**Lattice parameter a of GaIn3As2P2 (Amm2) as a function of pressure, and where it meets the target**

Using CHGNet 0.3.0 in the chgnet package, I looked for the pressure that brings the lattice parameter a of GaIn3As2P2 (Amm2) to 4.155 Å, to within 0.003 Å. Keep in mind that we can run it at 0, 0.5, 1 and 2 GPa, and at no other setting.

The first setting tried was 0.5 GPa, and it gave 4.170 Å. The value so far is too high. Since pressure usually shortens the lattice parameters, the next setting belongs on the side that corrects this, so I tried 1 GPa, which gives 4.157 Å. That meets the target within the tolerance, so there was no need to go further. In all, the search used two runs.